Finding the share of B replaced by Al that gives BP (zinc blende) a chosen mean nearest-neighbour distance

Let me now determine at which share of B replaced by Al the mean nearest-neighbour distance of BP (zinc blende) equals 1.95 Å to within 0.02 Å. I calculate it with revPBE+D3, running GPAW. For this question I work with the settings 0, 25, 50, 75 and 100 % only, because those are the ones at which a run can be done.

At 50 % I obtain 2.12 Å.
So far the result is too high, but one point alone does not show the direction. At 100 % I obtain 2.37 Å.
A straight line through the last two runs reaches the target at about 16 %. The nearest setting available is 25 %, which gives 2.06 Å.
The value moved towards the target without reaching it, so I go further, to 0 %. It gives 1.96 Å.
That is within the tolerance, so I stop here.